Which of these 10 crystals with the wurtzite structure has a lattice parameter a of 4.0130 Å, within 0.0600 Å? The lattice parameter a is calculated with AM05 in VASP 6.6.1, one candidate at a time.

The mean atomic mass is already known for every candidate and is listed below.

```
candidate  mean atomic mass (u)
CdO                        64.2
GaN                        41.9
InN                        64.4
InAs                       94.9
SiGe                       50.4
NbN                        53.5
AlN                        20.5
MnN                        34.5
ZnTe                       96.5
BN                         12.4
```

The choice is guided by earlier results for crystals with the wurtzite structure, where the lattice parameter a is mostly larger when the mean atomic mass is higher. The first candidate is MnN, with a lattice parameter a of 2.9158 Å. That is too low, so next comes a crystal with a higher mean atomic mass: InAs, at 94.9 u. It gives 4.3072 Å. That is too high, so next comes a crystal with a lower mean atomic mass: InN, at 64.4 u. It gives 3.5406 Å. After three runs, the search ends without a match. Going by the results so far and the rule behind the search, the crystal we want should have a mean atomic mass between 64.4 u and 94.9 u, but none of the untried candidates falls in that range. The nearest result was InAs's, at 4.3072 Å.